At which strain along [1-100] under uniaxial stress does CaMg2Bi2 (P-3m1) attain a volume per atom of 29.916 Å³ (tolerance 0.020 Å³)? This is addressed with r2SCAN calculations performed in VASP. Calculations are available only at the following settings: -1, -0.5, 0, +0.5 and +1 %.

The first setting, +0.5 %, yields 30.148 Å³. The current value is too high. Since stretching a crystal usually gives it more volume, the next run uses -0.5 % and gives 29.996 Å³. The linear estimate is -1.03 %. The nearest setting, -1 %, is calculated next and gives 29.922 Å³. As this is within tolerance of the target value, no further runs are needed.